Calculations with LDA, run in CP2K 2026.2, are made one candidate at a time to find which of 9 crystals that contain indium reaches a band gap of 0.637 eV, within 0.030 eV. The structures used here come from an earlier relaxation with PBEsol.

Already available for all candidates is the mean atomic mass, shown in the table.

<table>
<tr><th>candidate</th><th>structure</th><th>mean atomic mass (u)</th></tr>
<tr><td>InAgS2</td><td>P3m1</td><td>72</td></tr>
<tr><td>Zr2InC</td><td>P6_3/mmc</td><td>77</td></tr>
<tr><td>InBAsN</td><td>P3m1</td><td>54</td></tr>
<tr><td>In3AsP2</td><td>P3m1</td><td>80</td></tr>
<tr><td>Sc3InN4</td><td>I4/mmm</td><td>38</td></tr>
<tr><td>Sc2Al3In2N7</td><td>R3m</td><td>36</td></tr>
<tr><td>GaInO3</td><td>Cm</td><td>47</td></tr>
<tr><td>LaIn6</td><td>P4/nbm</td><td>118</td></tr>
<tr><td>GaIn2N3</td><td>P-3m1</td><td>57</td></tr>
</table>

The choice here is guided by earlier results for crystals that contain indium: a higher mean atomic mass mostly comes with a smaller band gap.

The search begins with InBAsN. Its band gap is 0.000 eV. This is too low, so a crystal with a lower mean atomic mass is tried next: Sc2Al3In2N7, whose mean atomic mass is 36 u. It gives 0.818 eV. A linear estimate from the last two results places the target near a mean atomic mass of 40 u. The closest remaining candidate is Sc3InN4 (38 u), which yields 0.469 eV. The search ends here without a match. From the results so far and the rule that guided the search, the wanted crystal should have a mean atomic mass between 36 u and 38 u, but none of the untried candidates falls in that range. The closest result came from Sc3InN4, at 0.469 eV.